I look for the thickness of a film with (001) faces at which the minimum direct gap of SnS2 (Fd-3m) comes to 2.482 eV, within 0.020 eV, using PBE0@PBE in GPAW 26.7.0. All structures come from an earlier relaxation with PBE. I can give results for 5.3, 7.9, 10.6 and 13.2 Å only, since these are the settings at which runs are possible.

At 7.9 Å, the first result is 2.563 eV.
That is too high, and from one run I cannot tell which way to go, so I make a second run at 5.3 Å. It gives 2.845 eV.
The direction was wrong. At 10.6 Å, on the other side, I get 2.484 eV.
That is close enough to the target of 2.482 eV, and the search ends here.